### Target ionisation energy for LaAgSO (P4/nmm): search over the thickness of a film with (100) faces

Calculations with PBE+D3(BJ) in VASP 6.6.1 are used to find at which thickness of a film with (100) faces the ionisation energy of LaAgSO (P4/nmm) comes to 4.08 eV, within 0.02 eV. Structures were taken from an earlier relaxation with PBE. Runs are possible only at 4.1, 8.2, 12.3 and 16.4 Å.

First run: 16.4 Å, giving 4.01 eV. The search started at an end of the range. That result is too low. The remaining settings all lie on one side. We run 8.2 Å next and obtain 4.09 eV. This lies within the tolerance. The search stops here, after two runs.